Selecting among crystals of space group P2 a crystal with a prescribed minimum direct gap

Among 15 crystals of space group P2, one is sought whose minimum direct gap equals 1.229 eV within 0.200 eV. The candidates are calculated one after the other with PBEsol in VASP. Earlier calculations give the following values of formation energy for the candidates.

```
candidate  formation energy (eV/atom)
ZnPb5SeS5                      -0.476
Na6BiSbO8                      -1.589
Hg2TeSe                        -0.130
HfSn3O8                        -2.224
InAgW2O8                       -1.828
TiSiGeO6                       -2.520
Zn2TeSe                        -0.378
YScTa2O8                       -3.309
AuSbTe2O8                      -0.828
Lu2TaNbO8                      -3.281
WGePbO6                        -1.674
HfSiGeO6                       -2.616
HfGe3O8                        -2.195
CaZnW2O8                       -2.327
ZrSiGeO6                       -2.583
```

Among crystals of space group P2, the minimum direct gap has in earlier results mostly fallen as the formation energy rises, and the search is guided accordingly.

The first crystal calculated is WGePbO6, with a result of 3.675 eV.

As the value exceeds the target, the next candidate should have a higher formation energy. This is Hg2TeSe, at -0.130 eV/atom, which gives 0.496 eV.

The last two results, joined by a straight line, point to a formation energy of about -0.486 eV/atom. The nearest candidate left is ZnPb5SeS5 (-0.476 eV/atom), which gives 0.794 eV.

The last two results suggest, by a linear estimate, a formation energy of about -0.981 eV/atom. AuSbTe2O8 is closest among those left, at -0.828 eV/atom. It yields 0.737 eV.

Against the rule of thumb, the result for AuSbTe2O8 lies further from the target. Evidently the formation energy does not account for everything, and the search goes on. Since the value is too low, a candidate with a lower formation energy is chosen, namely Na6BiSbO8 (-1.589 eV/atom). The calculation gives 1.343 eV.

As this agrees with the target value of 1.229 eV within the tolerance, this crystal is the one sought.